Choosing among crystals that contain scandium by their Debye temperatures

The task is to find, among 10 crystals that contain scandium, one whose Debye temperature is 82 K to within 20 K. Each candidate is calculated separately with PET-OMat-S in UPET. From earlier calculations we know the volume per atom of each candidate. These values are collected below.

| candidate | volume per atom (Å³) |
|---|---|
| ScAuTe2 (R3m) | 34.10 |
| Sc3AlGa2N6 (Cm) | 12.65 |
| ScRuBi2O6 (R3) | 13.42 |
| Sc2TiNbAg4 (Pmm2) | 18.75 |
| ScGaBi2O6 (R3) | 13.30 |
| ScInC3N6 (Cm) | 12.04 |
| ScZr2V (Pmm2) | 21.22 |
| Sc2HfN3 (P-3m1) | 11.56 |
| ScZnNi (Cmcm) | 15.59 |
| Sc2AlGaN4 (R3m) | 10.32 |

The choice is guided by earlier results for crystals that contain scandium, in which a larger volume per atom mostly comes with a lower Debye temperature.

We begin with ScInC3N6. Its Debye temperature comes out as 465 K.

This is too high, so the next candidate should have a larger volume per atom: ScZr2V, with 21.22 Å³. It gives 235 K.

The value exceeds the target, which points to a crystal with a larger volume per atom. ScAuTe2 has 34.10 Å³, and its calculation gives 84 K.

Its value matches the target of 82 K within the tolerance, and the search stops after three runs.